**Screening of crystals of two elements for a given band gap**

We looked for a band gap of 0.8 eV, within 0.2 eV, among 15 crystals of two elements. One candidate at a time was calculated with HSE03 in VASP. The geometries come from an earlier relaxation with r2SCAN+D3(BJ). The following table lists the mean atomic mass, which is known for every candidate.

```
candidate    structure  mean atomic mass (u)
TiTe2        CdI2 type                   101
PtO2         CdI2 type                    76
ZnSe       zinc blende                    72
ZrSe2           P2_1/c                    83
MgSe2             Pa-3                    61
BeS        zinc blende                    21
MgSe2         P6_3/mmc                    61
ZnSe          wurtzite                    72
BeCl2             Ibam                    27
BeS           wurtzite                    21
ZrSe2         I4_1/amd                    83
ZrSe2           Pca2_1                    83
TaS2              R-3m                    82
Tl2O              R-3m                   142
MgI2         CdI2 type                    93
```

In earlier results for crystals of two elements, crystals whose mean atomic mass is higher mostly have a smaller band gap. We rely on this trend when selecting candidates. The first candidate was ZrSe2 (Pca2_1), with a band gap of 1.1 eV. To lower the result, the next candidate needed a higher mean atomic mass. MgI2, with 93 u, gave 4.2 eV. With MgI2, the result moved away from the target. This shows that the mean atomic mass is not the whole story. Since the value was above the target, we chose a crystal with a higher mean atomic mass. The choice was Tl2O, at 142 u, which gave 0.9 eV. It is therefore the crystal that was looked for. The search required three runs.